The question here is at which strain along [0001] under uniaxial stress the basal-plane lattice thermal conductivity at 300 K of ZnS (wurtzite) reaches 32.5 W/(m K), within 0.2 W/(m K). I answer it with calculations using PET-OMat-S in UPET. The calculations can be set up at -3, -2, -1 and 0 %, and at no other settings.

The first run, at 0 %, gives 31.9 W/(m K). Only one direction is open now. The first run used the setting at the edge of the range and fell short, so the next run uses -2 %. Its result is 33.2 W/(m K).

From the last two runs, a linear estimate gives -0.9 %. The closest setting available is -1 %, and it gives 32.9 W/(m K). Between -1 % and 0 % the result passes the target of 32.5 W/(m K), but neither of these two neighbouring settings lands within the tolerance. The nearest result is 32.9 W/(m K), from -1 %. A straight-line estimate puts the target at about -0.6 %.